### Searching crystals of four elements for a target heat capacity at 300 K

For 12 crystals of four elements, a heat capacity at 300 K of 22 J/(K·mol of atoms) is sought, within 1 J/(K·mol of atoms). One candidate at a time is calculated, using PET-OMAD-S in UPET.

For each candidate, mean nearest-neighbour distance has already been calculated. The results are given in the table.

| candidate | structure | mean nearest-neighbour distance (Å) |
|---|---|---|
| CdSiAsP | I2_12_12_1 | 2.36 |
| Hf4Si3GeS4 | I-42m | 2.58 |
| Hf4Ni4GeSn3 | P-43m | 2.57 |
| Ba2NbAlO6 | Fm-3m | 2.14 |
| Ba2Mg4Sb3As | Cm | 2.92 |
| AlB2AsP2 | I-4m2 | 2.08 |
| Na2MgZnAs2 | P-4m2 | 2.76 |
| SrGaSiH | P3m1 | 2.10 |
| ScInSi2O7 | C2 | 1.72 |
| YScNi2Bi2 | P-4m2 | 2.71 |
| K2Mg2SbP | Imma | 2.95 |
| SrCaW2O8 | I-4 | 1.91 |

Among crystals of four elements, a larger mean nearest-neighbour distance has mostly been found together with a higher heat capacity at 300 K. The choice of candidates is guided by this.

The first choice is SrCaW2O8, with a result of 19 J/(K·mol of atoms). The value is too low. The next candidate, CdSiAsP, has a larger mean nearest-neighbour distance (2.36 Å). For it, 22 J/(K·mol of atoms) is obtained. With this crystal, the search is complete after two runs.